We are given 14 crystals of four elements and wish to find one whose elastic constant C11 lies within 10 GPa of 99 GPa. The elastic constant C11 is computed for a single candidate at a time, with PBEsol in SIESTA. The following table lists the mean nearest-neighbour distance of the candidates, as found in earlier calculations.

```
candidate   structure  mean nearest-neighbour distance (Å)
Cd8Te4SeS3       P3m1                               2.5976
SrSn2PbO6      P4/mmm                               2.2149
ZnPdPb2O6          R3                               2.0808
NaMg2AlSe4      I-42m                               2.5046
AlGaPN           P3m1                               2.0701
ZnIn4CdO8       F-43m                               2.1356
LiInPtSn        F-43m                               2.8574
Sr2Y2P2C        P-6m2                               2.7277
Sc2AlGaO6          R3                               1.9426
Mg2ZnCdO4      P4/mmm                               2.2046
BaSrAsCl       P4/mmm                               3.1645
Rb2PbClF6       Fm-3m                               2.4199
CoPdSeO           R3m                               2.0594
TiNb2MoN4        P3m1                               2.1681
```

Previous results for crystals of four elements suggest that a larger mean nearest-neighbour distance generally accompanies a lower elastic constant C11. The choice of candidate is guided by this.

Take SrSn2PbO6 first. Its calculated elastic constant C11 is 294 GPa. To bring the value down, we move to Sr2Y2P2C, whose mean nearest-neighbour distance of 2.7277 Å is larger. Its result is 93 GPa. That matches the target of 99 GPa, so this crystal is the one sought.